Which of 10 crystals that contain tellurium has an elastic constant C12 of 60.96 GPa, within 1.00 GPa? The elastic constant C12 is calculated with SevenNet-0 in SevenNet, one candidate at a time. The table below lists the candidates together with their volume per atom, as obtained in earlier calculations.

```
candidate     structure  volume per atom (Å³)
AuSbTe2            P3m1                  36.5
LiScTe2             R3m                  34.1
Cd6TeSeS4          P3m1                  28.4
CuBiTe2           P-4m2                  34.4
In2TeO             R-3m                  21.5
BeCu3Te4          P-43m                  24.7
ThSbTe           P4/nmm                  30.2
AlAuTe2            P3m1                  31.2
ZnTe        zinc blende                  29.6
Ba2TiNbTe6        P-3m1                  32.2
```

For crystals that contain tellurium, earlier work suggests a general tendency: where the volume per atom is larger, the elastic constant C12 is mostly lower. The search makes use of this. Calculated first, In2TeO has an elastic constant C12 of 110.67 GPa. Too high, then. Moving to a larger volume per atom leads to ThSbTe (30.2 Å³), for which the calculation returns 61.43 GPa. This crystal fulfils the requirement, and no further candidates need to be examined.